Calculations with PBE in CP2K 2026.2 are used to find the biaxial strain in the (10-10) plane that brings the volume per atom of TaMoN2 (P-3m1) to 10.292 Å³, within 0.020 Å³. Calculations can be done at -1.6, -0.8, 0, +0.8 and +1.6 % and at no other setting.

The first run, at 0 %, gives 10.491 Å³.
It is known that stretching a crystal usually gives it more volume. With the current value too high, the search continues at −1.6 %, which yields 10.288 Å³.
The result lies close enough to 10.292 Å³, so the search stops after two runs.